In this part I wanted to find out which of 12 crystals of space group P2_1/m has a minimum direct gap of 5.9 eV, within 0.2 eV. I calculated the minimum direct gap for one candidate at a time with r2SCAN in GPAW 26.7.0. Since the mean atomic mass was already available for all candidates, I collected it in this table.

```
candidate  mean atomic mass (u)
Si2SnN4                   32.99
SiGe                      50.36
Na2ScPCO7                 20.49
Si2PbN4                   45.63
GeSn2N4                   52.30
Na2H3CO4F                 13.09
Ge2SiN4                   32.77
PbSO3                     57.45
HfSi2N4                   41.53
Si2GeN4                   26.40
ZrTiO4                    33.85
SnSO3                     39.75
```

Earlier results for crystals of space group P2_1/m show that those with a higher mean atomic mass mostly have a smaller minimum direct gap. I used this to guide my choice.

1. My first calculation was for Si2SnN4, with a result of 2.9 eV.
2. To bring the result up, I went to Na2H3CO4F, which has a lower mean atomic mass (13.09 u). Its result was 6.0 eV.

This crystal is the one I was looking for, so the search ended there.